## Adjusting biaxial strain in the (001) plane to reach a target density in Sn4PbS5 (I4/mmm)

Calculations with WC in SIESTA are used to find at which biaxial strain in the (001) plane the density of Sn4PbS5 (I4/mmm) equals 5.78 g/cm³, within 0.01 g/cm³. Calculations are available only at -0.8, 0, +0.8 and +1.6 %.

A first run at 0 % yields 5.69 g/cm³.

So far the value is too low. It is known that stretching a crystal usually lowers its density, and this points to −0.8 % as the next setting. The calculation there gives 5.78 g/cm³. The result is within the tolerance, and with that the search is complete after two runs.